The aim is to find the strain along [0001] under uniaxial stress that gives TaGe2 (P6_222) a mean nearest-neighbour distance of 2.69 Å, to within 0.01 Å. Runs with PBEsol in GPAW settle the question. Runs are available only at the following settings: -1.5, 0, +1.5 and +3 %.

Starting at 0 %, the calculation gives 2.66 Å. So far the result is too low. It is known that stretching a crystal usually moves its atoms apart, which points the search toward +3 %. That run gives 2.71 Å. The last two runs, joined by a straight line, give an estimate of about +1.8 %. The next run therefore goes to +1.5 %, the nearest available setting, giving 2.68 Å. This is close enough to 2.69 Å, so no further runs are needed.